Matching a wanted work function within films that contain silicon

The target is a work function of 4.216 eV, within 0.070 eV, and the candidates are 16 films that contain silicon. Calculations with PBEsol in GPAW 26.7.0 are run for one candidate after another.

The following table gives the mean nearest-neighbour distance of the candidates, as obtained in earlier calculations.

| candidate | crystal structure | film | mean nearest-neighbour distance (Å) |
|---|---|---|---|
| Ru2SiGe(001) | P2_1 | 14.3 Å | 2.40 |
| BaSi(001) | – | 10 Å, Ba at the surface | 2.87 |
| NiSi2(111) | – | 9 Å, Si at the surface | 2.31 |
| TaWSi4(010) | Cmmm | 4.0 Å | 2.52 |
| TiIrSi2(010) | P2_1/m | 6.0 Å | 2.41 |
| HfTi2Si6(100) | – | 7 Å, Hf at the surface | 2.49 |
| Ti2NiIrSi2(100) | Pmn2_1 | 5.6 Å | 2.38 |
| W2MoSi6(100) | C2/m | 3.9 Å | 2.50 |
| Ta3Ga2Si3Ge(001) | – | 13 Å, Ga at the surface | 2.60 |
| Rh3Si2(0001) | P-3m1 | 5.0 Å | 2.39 |
| TaSi2(0001) | P6_422 | 10.9 Å | 2.58 |
| CaSi(001) | Cmcm | 7.7 Å | 2.73 |
| HfTiSi2(010) | P2_1/m | 7.4 Å | 2.49 |
| YAgSi(10-10) | P-62m | 18.0 Å | 2.73 |
| Ti2TaSi6(100) | – | 7 Å, Ta at the surface | 2.46 |
| BaSi2(11-20) | P-3m1 | 8.1 Å | 2.73 |

For films that contain silicon, earlier results indicate that the work function is mostly smaller where the mean nearest-neighbour distance is larger. The search uses this to decide which candidate to try.

The search begins with Ta3Ga2Si3Ge(001), which gives 4.119 eV.

To bring the value up, the next candidate should have a smaller mean nearest-neighbour distance. The choice is TaWSi4(010), at 2.52 Å, which gives 4.474 eV.

The last two results, joined by a straight line, meet the target at a mean nearest-neighbour distance of about 2.58 Å. Of the remaining crystals, TaSi2(0001) (2.58 Å) is closest. It gives 4.249 eV.

The search is complete after three runs, because this crystal matches the target within the tolerance.